The task is to find the thickness of a film with (100) faces at which GeO2 (rutile) has a mean nearest-neighbour distance of 1.8194 Å, to within 0.0030 Å. The answer is sought through rigid-ion Morse calculations in LAMMPS. The settings open to calculation are restricted to 4.4, 6.6, 8.9 and 11.1 Å.

The first calculation, at 6.6 Å, yields 1.7993 Å. With the value too low and only one run available, the direction is unknown, and a second run at 4.4 Å returns 1.7636 Å. The change moved away from the target, and 8.9 Å, in the opposite direction, is tried next, giving 1.8177 Å. That result lies within the tolerance, and the search is complete.